### Adjusting share of Sn replaced by Ge to reach a chosen shear modulus in Si5Sn3 (Pm)

Here the share of Sn replaced by Ge is varied until the calculated shear modulus of Si5Sn3 (Pm) lies within 0.9 GPa of 36.9 GPa. All runs use MACE-MPA-0 in MACE 0.3.16. Runs are possible only at the following settings: 0, 33.3, 66.7 and 100 %.

At 33.3 %, the starting point, the result is 31.2 GPa. As the result is too low and the direction of change is not yet known, the workflow tries 100 % next and obtains 44.8 GPa. Following a straight line through the previous two runs, the target should lie near 61 %. The nearest setting that can be used is 66.7 %, and it yields 37.3 GPa. With this, the target of 36.9 GPa is met within the tolerance, and no further runs are needed.